This entry tracks the search for the thickness of a film with (11-20) faces that brings the surface energy of FeCo (WC type) to 2.72 J/m², within 0.01 J/m², using PBEsol calculations in GPAW 26.7.0. We only have calculations at 3.6, 4.8, 6.1 and 7.3 Å, so those are the settings to choose from.

The search begins at 7.3 Å, with a result of 2.58 J/m². At the end of the range, the first run gave a value that is too low. That leaves settings on one side only. Next is 4.8 Å, which gives 2.68 J/m². Still short of the target, though moving the right way. Going on to 3.6 Å gives 2.72 J/m². That result is within the tolerance, which ends the search.

Here are all the runs described above, in the order they were made.

\begin{tabular}{lr}
\hline
thickness (Å) & surface energy (J/m²) \\
\hline
7.3 & 2.58 \\
4.8 & 2.68 \\
3.6 & 2.72 \\
\hline
\end{tabular}